The target is a formation energy of -1.74 eV/atom, with a tolerance of 0.10 eV/atom, among 12 crystals of space group P2_1/c. Each candidate is calculated in turn with r2SCAN in the unnamed code.

From earlier calculations, the candidates have the following values of the volume per atom.

```
candidate,volume per atom (Å³)
ZrO2,11.805
Na2Be2O3,8.911
HgP4,21.727
CoP2,12.929
TaIrO4,10.260
ZrSe2,23.832
RhP2,15.109
La2YScO6,14.293
HfS2,20.222
AlWO4,10.108
WO2,9.934
NbRuO4,10.921
```

Earlier results for crystals of space group P2_1/c show that those with a larger volume per atom mostly have a higher formation energy. This guides the choice of candidates. The search begins with Na2Be2O3, which gives -2.32 eV/atom. Too low. The search turns to ZrO2, whose volume per atom of 11.805 Å³ is larger, and finds -3.75 eV/atom. This does not fit the rule of thumb: the result for ZrO2 is further from the target, showing that volume per atom alone does not settle it. The search continues. With the result too low, HfS2 follows, having a larger volume per atom of 20.222 Å³. It gives -1.73 eV/atom. This crystal is the one that was looked for, found after three runs.